Calculations with SIESTA at the PBE level are applied to 13 crystals that contain iron, one at a time, to find a crystal whose net spin moment per atom is 0.64 μB within 0.06 μB. The crystal structures used here had previously been relaxed with PBEsol.

The table below lists the density of states near the Fermi level of each candidate, taken from earlier calculations.

```
candidate           DOS within 0.2 eV of the Fermi level (states/eV per atom)
LaFeO3 (Imma)                                                             0.5
FeNi6Pt (P4/mmm)                                                          1.2
FeNiB2 (Imma)                                                             0.4
FeNiPt2 (P4/mmm)                                                          0.8
Fe2Pd (P6_3/mmc)                                                          1.1
FeCo4Ni3 (P-4m2)                                                          0.8
La2TiFeO6 (R-3)                                                           0.3
CrFeRh4Ge2 (R-3m)                                                         0.9
MnFeCoNi5 (Pmmm)                                                          0.7
Fe2CoNiB2 (Fmm2)                                                          0.9
CrAl2FeGe2 (P-4m2)                                                        0.4
RbFe2Bi2 (I4/mmm)                                                         0.5
Fe3Co2Pt (P-3m1)                                                          1.0
```

For crystals that contain iron, earlier results show that the density of states near the Fermi level and the net spin moment per atom mostly rise together, with a higher density of states near the Fermi level usually coinciding with a larger net spin moment per atom, and the search made use of this. Calculated first, La2TiFeO6 has a net spin moment per atom of 0.40 μB. Because the last value is too low, FeNiB2 is chosen next for its higher density of states near the Fermi level of 0.4 states/eV per atom, yielding 0.20 μB. Contrary to the guiding rule, the result for FeNiB2 lies further from the target, so factors other than the density of states near the Fermi level also play a part. As the result falls short of the target, the search turns to a crystal with a higher density of states near the Fermi level, namely LaFeO3 (0.5 states/eV per atom), and obtains 0.62 μB. This crystal is therefore the one that was sought, and the search ended there.